Target: a mean nearest-neighbour distance of 2.573 Å for Si3Sn5 (P3m1), within 0.001 Å. Calculations with PBEsol in GPAW 26.7.0 search over biaxial strain in the (0001) plane. Available settings for runs: -1.5, -0.75, 0, +0.75 and +1.5 %, and none in between.

Run one: 0 %, with 2.585 Å. Because stretching a crystal usually moves its atoms apart, a value that is too high points to −0.75 %. That setting gives 2.579 Å. A linear estimate from the last two runs puts the target near −1.50 %. The closest setting, −1.5 %, yields 2.573 Å. The result lies within tolerance, and the search is complete after three runs.